**Biaxial strain in the (11-20) plane needed to reach a target density in SiGe3 (P-3m1)**

The task is to find the biaxial strain in the (11-20) plane at which SiGe3 (P-3m1) has a density of 4.81 g/cm³, to within 0.01 g/cm³. The calculations use LDA in GPAW. For this question, results exist at -1, 0, +1 and +2 % only.

We begin at 0 %, where the calculation gives 4.73 g/cm³.

The value so far is too low. Since stretching a crystal usually lowers its density, the next setting to try is −1 %, which gives 4.80 g/cm³.

That result is close enough to the target of 4.81 g/cm³, and no further runs are needed.